The Young's modulus of crystals that contain nitrogen and the search for a prescribed value

It is asked which of 10 crystals that contain nitrogen has a Young's modulus of 215 GPa, within 6 GPa. The Young's modulus is calculated with PET-MAD-S 1.6 in UPET for one candidate at a time. For each candidate, the formation energy has already been calculated. The values are given below.

| candidate | formation energy (eV/atom) |
|---|---|
| YSc2AlN4 (Cm) | −1.8513 |
| Zr2Hf3N5 (R-3m) | −1.9393 |
| Li5GaTeN2 (P4/mmm) | −0.5760 |
| Sc6Al3InN10 (Pm) | −1.7045 |
| Ga2InN3 (Immm) | −0.0522 |
| Y2ScInN4 (Cm) | −1.5220 |
| LuYN2 (P4/mmm) | −2.0544 |
| Zr6CN5 (P-3m1) | −1.8459 |
| Zr2Ti3N5 (C2/m) | −1.9276 |
| Al6GaInN8 (Pm) | −1.2978 |

Earlier results for crystals that contain nitrogen show that those with a higher formation energy mostly have a lower Young's modulus. This is used to guide the choice of candidates. As the first candidate, Li5GaTeN2 is taken. Its Young's modulus comes out as 60 GPa. A crystal with a lower formation energy is needed because the last value is too low. The choice falls on Zr6CN5 (formation energy −1.8459 eV/atom), which gives 345 GPa. A straight line through the last two points meets the target at a formation energy of about −1.2666 eV/atom. The candidate nearest to this among those left is Al6GaInN8 (−1.2978 eV/atom), which gives 282 GPa. It is expected, on the evidence of the completed runs and of the search rule, that the wanted crystal has a formation energy between −1.2978 eV/atom and −0.5760 eV/atom. No untried candidate is found in this interval, so the search ends here. Of the crystals computed, Al6GaInN8 came closest, with 282 GPa.